## Search over pressure for a chosen density of AlGa2P2N (Imm2)

This section searches for the pressure at which AlGa2P2N (Imm2) has a density of 4.10 g/cm³, within 0.04 g/cm³. The runs use SevenNet-0 in SevenNet 0.13.0. No values are stored for settings other than 0, 5, 10 and 20 GPa.

First, at 10 GPa: 4.27 g/cm³.

The value so far is too high. Since pressure raises the density, the next run uses 5 GPa, which gives 4.08 g/cm³.

Since this lies within the tolerance of the target, no further runs are needed.

For exactly 4.10 g/cm³, interpolation between the runs gives a setting of about 5.53 GPa.